Target: a volume per atom of 18.29 Å³, give or take 0.30 Å³. Candidates: 12 crystals that contain titanium. Method: PET-OMat-S in UPET 0.3.1, one crystal per run. For each candidate we already have the mean atomic mass:

```json
[
  {"candidate": "La2MgTiO6 (P2_1/c)", "mean atomic mass (u)": 44.60},
  {"candidate": "Ti2CoIrSb2 (P-4m2)", "mean atomic mass (u)": 98.40},
  {"candidate": "Ti2AlMo (Heusler)", "mean atomic mass (u)": 54.67},
  {"candidate": "ZrTi2NbN4 (P4/mmm)", "mean atomic mass (u)": 41.99},
  {"candidate": "TiTaSi2 (R-3m)", "mean atomic mass (u)": 71.25},
  {"candidate": "TiVN2 (P4/mmm)", "mean atomic mass (u)": 31.71},
  {"candidate": "ZrTiCoSi2 (I-4m2)", "mean atomic mass (u)": 50.84},
  {"candidate": "TiNbRuN3 (P3m1)", "mean atomic mass (u)": 47.31},
  {"candidate": "HfTi2NbN4 (C2/m)", "mean atomic mass (u)": 52.89},
  {"candidate": "HfTi3Nb2N6 (P4/mmm)", "mean atomic mass (u)": 49.33},
  {"candidate": "Ti3Mo2N5 (R-3m)", "mean atomic mass (u)": 40.55},
  {"candidate": "ZrHf2TiN4 (P2/m)", "mean atomic mass (u)": 69.01}
]
```

In earlier results for crystals that contain titanium, mean atomic mass and volume per atom mostly rise together: a higher mean atomic mass, a larger volume per atom. That tells us where to look. We start with HfTi3Nb2N6, which gives 10.52 Å³. Too low. So next a crystal with a higher mean atomic mass: Ti2CoIrSb2, whose mean atomic mass is 98.40 u. It gives 18.41 Å³. This crystal meets the condition, and the search ends here.